Screening crystals of space group C2/m for a target formation energy

Question: which of 10 crystals of space group C2/m has a formation energy of −0.237 eV/atom, within 0.040 eV/atom? The formation energy is calculated for one candidate at a time with MACE-MPA-0 in MACE. Earlier calculations give the following mean nearest-neighbour distance for the candidates.

```
candidate   mean nearest-neighbour distance (Å)
Al6Co5Pd                                 2.4662
NbCuS3                                   2.2575
TiTa2Nb2N5                               2.1485
TaMo7                                    2.7374
Nb3Ni8                                   2.5855
CoGe                                     2.3931
W2Mo5                                    2.7327
Ta5WN6                                   2.2063
Mg5ZnO6                                  2.1245
CsAg3S2                                  2.7051
```

Guide for the search: in crystals of space group C2/m, earlier results pair a larger mean nearest-neighbour distance mostly with a higher formation energy. For NbCuS3, calculated first, the result is −0.511 eV/atom. Since the value is below the target, CoGe follows, with its larger mean nearest-neighbour distance of 2.3931 Å. It gives −0.220 eV/atom. That matches the target within tolerance. The search ends with this crystal.